Question: which biaxial strain in the (001) plane brings the maximum zone-centre phonon frequency without LO shift of Mg2ZnCl6 (C2/m) to 332 cm⁻¹, within 2 cm⁻¹? Method: PBE+D3(BJ) in VASP. Only -2, -1, 0, +1 and +2 % can be used as settings.

The first calculation is done at 0 %. It gives 327 cm⁻¹. This is too low. One run does not show which way to go, so a second run is made at +2 %. It gives 309 cm⁻¹. The last two points, joined by a straight line, meet the target at about -0.6 %. The closest setting on offer is -1 %. There the value is 336 cm⁻¹. Between -1 % and 0 % there is no further setting. The target of 332 cm⁻¹ lies between their two results. Each misses it by more than the tolerance. The closer is -1 %, giving 336 cm⁻¹. A linear estimate places the target near -0.6 %.